This search looked for a crystal among 17 crystals that contain antimony whose mean nearest-neighbour distance came to 2.63 Å within 0.05 Å, calculating each candidate in turn with GFN1-xTB in tblite.

Each candidate was listed with its mean atomic mass, which was known beforehand.

<table>
<tr><th>candidate</th><th>mean atomic mass (u)</th></tr>
<tr><td>Al2Ga2SbAs3 (P-4m2)</td><td>67.49</td></tr>
<tr><td>Ga4SbAs3 (Cm)</td><td>78.18</td></tr>
<tr><td>Ga5SbAs6 (Pmm2)</td><td>76.66</td></tr>
<tr><td>Al4SbAsP2 (Pmm2)</td><td>45.82</td></tr>
<tr><td>B7SbN8 (Amm2)</td><td>19.34</td></tr>
<tr><td>Ga4SbP3 (Amm2)</td><td>61.70</td></tr>
<tr><td>In5SbAs3P (P1)</td><td>95.16</td></tr>
<tr><td>B7SbN8 (Cm)</td><td>19.34</td></tr>
<tr><td>Al6SbAs3P2 (Cm)</td><td>47.53</td></tr>
<tr><td>Al5SbP4 (Imm2)</td><td>38.06</td></tr>
<tr><td>Al2Ga4SbAs3P2 (Cm)</td><td>61.78</td></tr>
<tr><td>Al6SbAsP4 (C222)</td><td>40.21</td></tr>
<tr><td>Ga7Sb2As5 (R3m)</td><td>79.01</td></tr>
<tr><td>AlGa3SbAs2P (Pm)</td><td>67.34</td></tr>
<tr><td>Al2Ga2SbAs3 (Pm)</td><td>67.49</td></tr>
<tr><td>B6SbN5 (Amm2)</td><td>21.39</td></tr>
<tr><td>In5SbAs4 (Cm)</td><td>99.55</td></tr>
</table>

Earlier results for crystals that contain antimony had shown that those with a higher mean atomic mass mostly had a larger mean nearest-neighbour distance. This guided the choice of candidates. The search started with Ga4SbP3, for which the result was 2.46 Å. A result that low called for a higher mean atomic mass. The next candidate, Ga5SbAs6, with a mean atomic mass of 76.66 u, gave 2.50 Å. Since the value was below the target, the search moved to a higher mean atomic mass with Ga4SbAs3, at 78.18 u, which gave 2.51 Å. The value lay below the target. In5SbAs3P, with a higher mean atomic mass of 95.16 u, was calculated next and gave 2.63 Å. This crystal met the tolerance, and the search stopped after four runs.